A worked search: the ionisation energy of films that contain aluminium

Which of 14 films that contain aluminium had an ionisation energy of 4.00 eV, within 0.05 eV? To find out, we calculated the ionisation energy of one candidate at a time, using SCAN in VASP 6.6.1. The structures used here came from an earlier relaxation with r2SCAN. For each candidate, the band gap was available from earlier calculations, and we gathered these values into the table below.

| candidate | crystal structure | film | band gap (eV) |
|---|---|---|---|
| Al2SiGeO7(010) | Cm | 3.9 Å | 1.74 |
| AlIn2As2P(010) | Imm2 | 6.2 Å | 0.78 |
| AlGa2Sb3(11-20) | P3m1 | 8.8 Å | 0.79 |
| Al3Ga2Sb5(100) | Imm2 | 8.7 Å | 0.86 |
| AlGa2Sb2As(11-20) | P3m1 | 4.2 Å | 1.51 |
| InAlN2(010) | Cm | 8.3 Å | 1.34 |
| GaAlAs2(100) | Pmn2_1 | 4.0 Å | 2.01 |
| AlIn2SbAs2(100) | Imm2 | 4.4 Å | 1.55 |
| Al3InN4(010) | Cm | 8.0 Å | 1.90 |
| Al2O3(11-20) | R3m | 7.5 Å | 3.91 |
| SrAlSnH(11-20) | P3m1 | 8.9 Å | 0.52 |
| Al5AsP4(100) | Imm2 | 7.8 Å | 1.73 |
| AlGa2As2P(010) | Cm | 5.9 Å | 0.58 |
| Al2BAsP2(100) | Imm2 | 9.2 Å | 1.14 |

Our choice was guided by earlier results for films that contain aluminium. In those, a larger band gap had mostly come with a higher ionisation energy.

We started with Al2SiGeO7(010). Its ionisation energy was 5.98 eV.

Since the value was too high, the next candidate needed a smaller band gap. We took SrAlSnH(11-20) (0.52 eV), which gave 4.00 eV.

This was the crystal we had been looking for, so the search stopped here.